Locating a crystal with a chosen volume per atom among crystals that contain magnesium

Our target is a volume per atom of 11.37 Å³, within 0.60 Å³, among 10 crystals that contain magnesium. Candidates are calculated one at a time with r2SCAN+rVV10 in the unnamed plane-wave code. The table below gives the mean atomic mass of each candidate, which is known beforehand.

| candidate | mean atomic mass (u) |
|---|---|
| Mg2Zn3CdSe3S3 (P31m) | 57.52 |
| MgAl2Se4 (R-3m) | 56.31 |
| MgPbSe2 (P-6m2) | 97.36 |
| Mg5ZnTe6 (P-31m) | 79.38 |
| Mg4HfSnO8 (C2/m) | 37.32 |
| MgSiAsP (I2_12_12_1) | 39.57 |
| Mg2SiGeAs4 (I-4) | 56.13 |
| Mg2PbSe2S (P-3m1) | 74.30 |
| NaMgF3 (Pnma) | 20.86 |
| MgCd3Cu2O6 (P31m) | 48.72 |

Earlier work on crystals that contain magnesium shows that their mean atomic mass and volume per atom mostly rise together: a higher mean atomic mass tends to mean a larger volume per atom. This informs our choice. The first candidate is MgPbSe2, with a volume per atom of 33.17 Å³. The result exceeds the target, which points to a lower mean atomic mass. We therefore take NaMgF3 (20.86 u) and obtain 10.97 Å³. This is within the tolerance of the target value, so this crystal is the one we were looking for, found after two runs.